### Screening of crystals of space group Amm2 that contain lead for a target Young's modulus

Target: a Young's modulus of 27.0 GPa, within 5.0 GPa, among 14 crystals of space group Amm2 that contain lead. Each candidate is calculated separately with MACE-MPA-0 in MACE 0.3.16. Earlier calculations give the following values of the volume per atom for the candidates.

```
candidate      volume per atom (Å³)
Ba2Zr4SnPbO12                15.329
SrY4PbO8                     15.563
Ba2TiPbO6                    15.285
GePb4C3                      21.809
Ti5NiPb2B                    16.713
ScTaPb2O6                    14.295
BaSn2PbO6                    14.494
SrRu2PbO6                    12.674
Ge3SnPb3C                    27.617
SrSc4PbO8                    13.101
ZnCoCu4Pb2Se8                24.267
SnPbBi2Cl2O4                 19.967
Si5Pb3                       27.593
SnPbBiSbCl2O4                19.907
```

The selection uses a trend seen in earlier results for crystals of space group Amm2 that contain lead: a larger volume per atom mostly comes with a lower Young's modulus.

First, SnPbBi2Cl2O4 is calculated, giving 43.5 GPa. The result is too high. GePb4C3, with a larger volume per atom of 21.809 Å³, follows and gives 72.4 GPa. Contrary to the rule, GePb4C3 lies further from the target than the previous candidate, so the volume per atom does not determine the result alone. Since the result exceeds the target, the search turns to Si5Pb3, whose volume per atom is larger, at 27.593 Å³. Its result is 27.5 GPa. This is within the tolerance of the target, so this crystal is the one sought.